I want to find which of 15 crystals that contain niobium has a Debye temperature of 679.6 K, within 20.0 K. I calculate the Debye temperature for one candidate at a time with AM05 in SIESTA. The volume per atom for every candidate is known from previous runs. Here they are:

<table>
<tr><th>candidate</th><th>structure</th><th>volume per atom (Å³)</th></tr>
<tr><td>NbP</td><td>I4_1md</td><td>15.5</td></tr>
<tr><td>NbCu3Se4</td><td>P-43m</td><td>22.6</td></tr>
<tr><td>NbO</td><td>Pm-3m</td><td>12.3</td></tr>
<tr><td>NbCu3Te4</td><td>P-43m</td><td>26.2</td></tr>
<tr><td>BaSr2Nb3O9</td><td>P-3m1</td><td>13.2</td></tr>
<tr><td>Nb2O5</td><td>C2/m</td><td>14.0</td></tr>
<tr><td>NbN</td><td>I4_1md</td><td>10.7</td></tr>
<tr><td>BaNbO3</td><td>cubic perovskite</td><td>13.6</td></tr>
<tr><td>NbN</td><td>rock salt</td><td>10.5</td></tr>
<tr><td>NbNiSi</td><td>half-Heusler</td><td>14.7</td></tr>
<tr><td>LiNbO3</td><td>R3c</td><td>10.7</td></tr>
<tr><td>TaNbC2</td><td>P4/mmm</td><td>10.9</td></tr>
<tr><td>NbC</td><td>rock salt</td><td>11.0</td></tr>
<tr><td>NbCu3S4</td><td>P-43m</td><td>20.5</td></tr>
<tr><td>NbAs</td><td>I4_1md</td><td>17.3</td></tr>
</table>

Among crystals that contain niobium, a larger volume per atom has mostly gone with a lower Debye temperature in earlier results, so I let that guide the choice.

For NbCu3Se4, the first candidate, the result is 235.1 K. That is too low, so next is a crystal with a smaller volume per atom: NbC, at 11.0 Å³. It gives 780.9 K. By a straight line through the last two points, the target lies at a volume per atom of about 13.2 Å³. Of the candidates left, BaSr2Nb3O9 is closest with 13.2 Å³. It gives 553.6 K. The last two results point, along a straight line, to a volume per atom near 12.0 Å³. I ran NbO, whose volume per atom is 12.3 Å³, and got 668.3 K. Close enough to 679.6 K. This is the one.